This search looks for the strain along [0001] under uniaxial stress that brings the uniaxial stress of Sc2AlBiO6 (R3) to −3.43 GPa within 0.30 GPa. All runs use WC in SIESTA 5.4.2. At present, the calculations can be carried out at -2, -1, +1 and +2 % only.

At +2 %, the first result is 3.19 GPa. Our value at this stage is too high, and more stretching needs more tensile stress. The next setting is therefore +1 %, with a result of 1.61 GPa. Next, −2 % is chosen as the setting nearest to −2.2 %, where a straight line through the last two runs meets the target. It gives −3.27 GPa. The search is complete after three runs, since the value meets the tolerance.